Using PBE in CP2K 2026.2, we search 14 crystals that contain gallium for one with an effective hole mass of 1.718 mₑ, allowing a deviation of 0.060 mₑ. Candidates are calculated one at a time. For the structure relaxation, PBEsol was used, which is not the method behind the values shown here.

The minimum direct gap of each candidate is known from earlier calculations and is listed below.

```
candidate           minimum direct gap (eV)
YAl2Ga4InN8 (Pm)                        1.5
AlGa2InO6 (P-3m1)                       2.3
AlGa4N5 (I-4)                           2.2
AlGa2In3N6 (P3m1)                       0.5
Al3GaB2N6 (P3m1)                        3.6
AlGa2InO6 (R3)                          2.7
AlGa2AsP2 (Imm2)                        1.6
Al2Ga5InN8 (I-4m2)                      1.8
MgScGaO4 (R3m)                          3.3
GaInO3 (R-3)                            1.9
YAlGa2N4 (P3m1)                         2.1
ScGaO3 (R3c)                            4.0
AlGa4P5 (R3m)                           1.8
Sc3AlGaN5 (Cm)                          1.4
```

We can narrow the search with a trend seen in earlier results for crystals that contain gallium: those with a larger minimum direct gap mostly also have a larger effective hole mass.

First, we calculate YAl2Ga4InN8. The result is 0.860 mₑ. That is too low. Moving to a larger minimum direct gap, we take AlGa2InO6 (P-3m1), whose minimum direct gap is 2.3 eV. Its result is 1.673 mₑ. Since this is close enough to 1.718 mₑ, we have found the crystal and stop here after two runs.